The question is which of 9 crystals of space group Pbam has a minimum optical phonon frequency of 58.74 cm⁻¹, within 2.00 cm⁻¹. The minimum optical phonon frequency is calculated for one candidate at a time with PBEsol in VASP. Earlier calculations provide the mean nearest-neighbour distance for all candidates, listed here.

| candidate | mean nearest-neighbour distance (Å) |
|---|---|
| Cs2HgS2 | 2.8093 |
| RbTe | 3.1850 |
| BaTa2O6 | 2.0202 |
| Ta2O5 | 1.8637 |
| Cs2HgSe2 | 2.9287 |
| Zn2SiO4 | 1.8549 |
| Cs2HgTe2 | 3.1224 |
| Sr2PbO4 | 2.2851 |
| Ca2PbO4 | 2.2305 |

The choice is guided by earlier results for crystals of space group Pbam. In these, crystals with a larger mean nearest-neighbour distance mostly have a lower minimum optical phonon frequency. I start with Cs2HgSe2, which gives 27.66 cm⁻¹. That is too low, so the next candidate should have a smaller mean nearest-neighbour distance: Sr2PbO4, with 2.2851 Å. It gives 69.07 cm⁻¹. Too high, so I pick Cs2HgS2, whose mean nearest-neighbour distance is larger at 2.8093 Å. Its result is 31.52 cm⁻¹. Summary after three runs: the search found no crystal. With 58.74 cm⁻¹ as the target, the search rule and the results in hand place the wanted mean nearest-neighbour distance between 2.2851 Å and 2.8093 Å, and no remaining candidate has a value there. The closest result was 69.07 cm⁻¹, for Sr2PbO4.